At which biaxial strain in the (100) plane does the band gap of Nb2O5 (C2/m) come to 2.101 eV, within 0.010 eV? PBEsol calculations in the unnamed code were used to find out. Only the settings -1.5, -0.75, 0, +0.75 and +1.5 % were available for runs.

Run one was done at 0 % and gave 2.176 eV. The result exceeded the target, and a single run did not show which way to go. A second run at +1.5 % gave 2.261 eV. The last two runs, joined by a straight line, indicated about -1.32 %. At -1.5 %, the closest available, the result was 2.084 eV. Since the results at -1.5 % and 0 % bracketed the target, the next run was at -0.75 %, between them. This gave 2.132 eV. No setting met the tolerance. The target of 2.101 eV lay between the results for the neighbouring settings -1.5 % and -0.75 %, but neither result was close enough. The closest was -1.5 %, with 2.084 eV. Linear interpolation between the two put the target at about -1.23 %.